Our goal is a crystal with a density of 3.69 g/cm³, within 0.40 g/cm³, chosen from 12 crystals of space group P3m1. The calculations use r2SCAN in VASP 6.6.1, and we run them for one candidate at a time. We already know the mean atomic mass of every candidate. It is shown in the table below.

| candidate | mean atomic mass (u) |
|---|---|
| InCuAu2Bi | 156 |
| Ta3WC2 | 125 |
| Al4PN3 | 23 |
| Al5In3N8 | 37 |
| Mg4TeSe3 | 58 |
| NbSiC2 | 36 |
| TiCr3Mo4N8 | 44 |
| ZrHfSO | 79 |
| In6AsPN4 | 71 |
| ScCuNF | 35 |
| V3Pd3Pt2Ge2 | 101 |
| Al3GaSb2As2 | 68 |

Earlier calculations on crystals of space group P3m1 show a trend that guides our choice: crystals of this kind with a higher mean atomic mass mostly have a higher density.

The first candidate is Al4PN3. Its density comes out as 3.02 g/cm³. Too low, so next comes NbSiC2 with a higher mean atomic mass of 36 u, giving 4.93 g/cm³. The last two results define a straight line, and that line meets the target at a mean atomic mass of about 28 u. Of the remaining candidates, ScCuNF, with 35 u, is the best match. It gives 3.99 g/cm³. This matches the target of 3.69 g/cm³, so this crystal is the one we were looking for. The search took three runs.